## Target electronic permittivity: a search over crystals with the half-Heusler structure

Which of 11 crystals with the half-Heusler structure has an electronic permittivity of 16.188, within 0.500? The electronic permittivity is calculated one candidate at a time with PBEsol in VASP 6.6.1. The band gap of each candidate is known from earlier calculations:

| candidate | band gap (eV) |
|---|---|
| HfPtSi | 1.33 |
| TaIrSi | 0.76 |
| ZrIrSb | 1.43 |
| ZrRhAs | 1.33 |
| TiPtSi | 0.90 |
| TiCoBi | 0.93 |
| CdHF | 2.00 |
| TiPtGe | 0.89 |
| NaSrSb | 1.57 |
| TiPtSn | 0.81 |
| TiCoAs | 1.35 |

The choice is guided by earlier results for crystals with the half-Heusler structure. In these, the electronic permittivity is mostly lower where the band gap is larger.

A first calculation on TiCoBi gives 22.161.

This is too high. A crystal with a larger band gap is next: TiCoAs, with 1.35 eV. It gives 18.971.

To bring the value down, a crystal with a larger band gap is chosen. This is ZrIrSb (1.43 eV), which gives 15.891.

This is the crystal sought. The search ends after three runs.